We look for the strain along [001] under uniaxial stress at which NiPt3Si2Ge2 (Pm) has a uniaxial stress of -1.4 GPa. A deviation of up to 0.3 GPa is accepted. The calculations use PET-OMat-S in UPET 0.3.1. The available settings are limited to -2.4, -1.2, +1.2 and +2.4 %.

The first setting tried is +1.2 %. The calculation gives 1.4 GPa. The current value is too high. From physics, more stretching needs more tensile stress. The search therefore moves to -2.4 %. This run gives -3.1 GPa. A linear estimate from the last two runs puts the target near -1.0 %. The closest setting that can be used is -1.2 %. The run there gives -1.5 GPa. The result lies within the tolerance. The search took three runs in total.